The goal is to find, among 9 films with (110) faces that contain chlorine, a crystal whose ionisation energy is 5.87 eV to within 0.08 eV. The ionisation energy was computed with PBE in Quantum ESPRESSO 7.5, candidate by candidate.

Here is the mean nearest-neighbour distance for each candidate, taken from earlier calculations:

| candidate | crystal structure | film | mean nearest-neighbour distance (Å) |
|---|---|---|---|
| KCl(110) | rock salt | 9.0 Å | 3.078 |
| Cs2PbCl6(110) | Fm-3m | 15.3 Å | 2.826 |
| AgCl(110) | rock salt | 11.9 Å | 2.703 |
| BaCl2(110) | fluorite | 10.3 Å | 3.091 |
| CsCl(110) | rock salt | 17.5 Å | 3.459 |
| Cs3K2Cl5(110) | P4/mmm | 11.5 Å | 3.370 |
| CsKSnCl6(110) | F-43m | 14.9 Å | 2.701 |
| CsTlICl(110) | P4mm | 10.5 Å | 3.213 |
| Rb2BrCl(110) | P4/mmm | 8.7 Å | 3.461 |

For films with (110) faces that contain chlorine, earlier results suggest that those with a larger mean nearest-neighbour distance mostly have a lower ionisation energy. That helps narrow down which candidate to try.

I started with Rb2BrCl(110), which gives 5.34 eV. Since the result is below the target, I picked a crystal with a smaller mean nearest-neighbour distance, CsTlICl(110) with 3.213 Å, and got 5.03 eV. CsTlICl(110) went in the opposite direction to what the mean nearest-neighbour distance suggested, so the mean nearest-neighbour distance is only a rough guide. Since the result is below the target, I picked a crystal with a smaller mean nearest-neighbour distance, Cs2PbCl6(110) with 2.826 Å, and got 7.29 eV. The linear estimate from the last two results is a mean nearest-neighbour distance of about 3.069 Å. KCl(110) comes closest among those left, with 3.078 Å, and gives 5.83 eV. KCl(110) meets the target with 5.83 eV, against 5.87 eV, after four runs.